For InSb (zinc blende), the share of In replaced by Ga giving a Young's modulus of 59 GPa within 2 GPa is located by calculations with PET-OMat-S in UPET. Runs can be performed at 0, 25, 50, 75 and 100 %, and at no other setting.

Starting at 25 %, the calculation returns 48 GPa. This is below the target, and a single run does not show which way to go, so a second run is made at 75 %. It gives 62 GPa. Since the results at 25 % and 75 % bracket the target, a run is made at 50 %, which lies between them. It gives 54 GPa. The target of 59 GPa falls between the results for 50 % and 75 %, which are neighbouring settings. Both results miss it by more than the tolerance. The nearest is 75 %, which gives 62 GPa. On a straight line between the two, the target corresponds to roughly 66 %.